Thickness of a film with (11-20) faces needed for a chosen mean nearest-neighbour distance in TiS (WC type)

The mean nearest-neighbour distance of TiS (WC type) should come to 2.4313 Å, give or take 0.0010 Å. We vary the thickness of a film with (11-20) faces and compute the mean nearest-neighbour distance with SevenNet-0 in SevenNet 0.13.0. We can only run the calculations at 6.5, 8.2, 9.8 and 11.4 Å.

The first run, at 6.5 Å, gives 2.4127 Å. After a first run at the end of the range that came out too low, only one direction is left. 9.8 Å gives 2.4308 Å. The result meets the tolerance. We stop here.